Minimum direct gap among crystals of four elements

Among 10 crystals of four elements, the one sought has a minimum direct gap of 2.9 eV, allowing 0.1 eV. Its minimum direct gap is obtained candidate by candidate with mTASK in VASP 6.6.1. All structures were first relaxed with PBEsol.

The table lists the candidates with their known mean atomic masses.

| candidate | structure | mean atomic mass (u) |
|---|---|---|
| ScTaPb2O6 | I4/m | 74 |
| Li2ZnSiS4 | I-4 | 29 |
| ZnCu2SiS4 | I-4 | 44 |
| MgGaInTe4 | I-4 | 103 |
| ZnAu2SiS4 | I-4 | 77 |
| TaPb2BiO6 | I4/m | 90 |
| ZnCdTeSe | P3m1 | 96 |
| MgCdTeSe | P3m1 | 86 |
| ZnAg2SiS4 | I-4 | 55 |
| CaGaInTe4 | I-4 | 105 |

Earlier results for crystals of four elements show that those with a higher mean atomic mass mostly have a smaller minimum direct gap. This guides the choice among the candidates.

A first calculation, for Li2ZnSiS4, yields 5.4 eV.

Since the result exceeds the target, MgCdTeSe follows, its mean atomic mass being higher at 86 u. The result is 2.5 eV.

A straight line through the last two results puts the target at a mean atomic mass of about 78 u. Of the remaining candidates, ZnAu2SiS4 comes nearest (77 u) and gives 1.9 eV.

The rule of thumb fails for ZnAu2SiS4, whose result moved away from the target. The search continues with this in mind, as mean atomic mass is not all that matters. With the result too low, ZnCu2SiS4 is chosen for its lower mean atomic mass of 44 u. It returns 2.9 eV.

With this result, the crystal sought has been found, and the search stops after four runs.